We want the pressure that brings the lattice parameter b of GaB5P3N3 (Amm2) to 8.967 Å, to within 0.001 Å. Calculations with PBE+D3(BJ) in VASP 6.6.1 are used to find it. The available settings are 0, 0.5, 1 and 1.5 GPa. Calculations at any other setting cannot be requested.

At 0 GPa, the first calculation gives 8.972 Å. The current value is too high. Since pressure usually shortens the lattice parameters, the next setting has to lie on the side that corrects this, which is 0.5 GPa. It gives 8.967 Å. The result is within the tolerance, which ends the search.